# The density of Al2GaInN4 (Pm) as a function of share of N replaced by P

We searched for the share of N replaced by P that brings the density of Al2GaInN4 (Pm) to 4.50 g/cm³ within 0.20 g/cm³, calculating each setting with PBE in VASP 6.6.1. Calculations are available only at 0, 25, 50, 75 and 100 %, so the answer is limited to these settings.

A first calculation at 100 % yields 3.39 g/cm³.

With the first run at an extreme setting giving too low a value, there was only one way to go, and 75 % was run next, giving 3.69 g/cm³.

From a straight line through the two latest points, the target should lie at about 7 %. The closest setting, 0 %, gives 5.01 g/cm³.

The last two runs, joined by a straight line, suggest roughly 29 %, and the nearest setting we could use, 25 %, yields 4.13 g/cm³.

Since the target of 4.50 g/cm³ lies between the results for 0 % and 25 %, which are neighbours among the available settings, and neither is within the tolerance, the search finds no suitable setting. The best is 25 % with 4.13 g/cm³. A straight line through both results meets the target near 14 %.

Taken together, the runs described above are shown in the table below in the sequence in which they were done.

```
share replaced (%),density (g/cm³)
100,3.39
75,3.69
0,5.01
25,4.13
```